At which strain along [0001] under uniaxial stress does the mean nearest-neighbour distance of SiC (P6_3mc) come to 1.8604 Å, within 0.0010 Å? I used Tersoff calculations in LAMMPS to find out. My runs can be set up at -2.4, -1.6, -0.8 and 0 % and nowhere else.

My first run was at 0 %, and the result is 1.8876 Å. The current value is too high. From physics, stretching a crystal usually moves its atoms apart. The next setting is therefore -1.6 %, and there the value is 1.8689 Å. Taking the last two runs and joining them by a straight line gives about -2.33 % for the target. Running -2.4 %, the closest available, gives 1.8601 Å. This is within the tolerance, so I ended the search here.